## Determination of the pressure at which Sr2AlBiO6 (Fm-3m) attains a specified volume per atom

This entry determines, by calculations with PBEsol in VASP 6.6.1, the pressure that brings the volume per atom of Sr2AlBiO6 (Fm-3m) to 11.903 Å³ within 0.030 Å³. Only the settings 0, 3, 6 and 9 GPa may be used for the runs.

The search begins at 0 GPa, which gives 12.549 Å³. The last value was too high, and pressure lowers the volume per atom. Accordingly, 6 GPa is tried next and yields 12.091 Å³. From the last two runs, a linear estimate puts the target at about 8.5 GPa. At 9 GPa, the nearest setting to this, the result is 11.893 Å³. This falls within the tolerance of the target, so the search ends.